Among 10 crystals of space group P4/mmm, the aim is to find a crystal with a net spin moment per atom of 0.33 μB, within 0.06 μB. The calculations use PBEsol in GPAW and treat one candidate at a time. For each candidate, the density of states near the Fermi level is already known from earlier calculations and is given below.

<table>
<tr><th>candidate</th><th>DOS within 0.2 eV of the Fermi level (states/eV per atom)</th></tr>
<tr><td>La2NiSnO6</td><td>0.2</td></tr>
<tr><td>MnFeCo6</td><td>1.6</td></tr>
<tr><td>Ba2RuSnO6</td><td>0.4</td></tr>
<tr><td>Sr2CrCoO6</td><td>0.6</td></tr>
<tr><td>Ba2TiRuO6</td><td>0.4</td></tr>
<tr><td>Fe3Pt</td><td>0.9</td></tr>
<tr><td>CrFe3</td><td>1.0</td></tr>
<tr><td>Ba2MnMoO6</td><td>0.3</td></tr>
<tr><td>MnZn2</td><td>0.8</td></tr>
<tr><td>La2AlCoO6</td><td>0.3</td></tr>
</table>

Among crystals of space group P4/mmm, a higher density of states near the Fermi level has mostly gone with a larger net spin moment per atom in earlier results, and the search uses this as a guide. The first candidate is Ba2RuSnO6, and its net spin moment per atom comes out as 0.20 μB. This is too low, so a crystal with a higher density of states near the Fermi level is next: Sr2CrCoO6, whose density of states near the Fermi level is 0.6 states/eV per atom. It gives 0.36 μB. This is the crystal sought, since its result meets the target of 0.33 μB.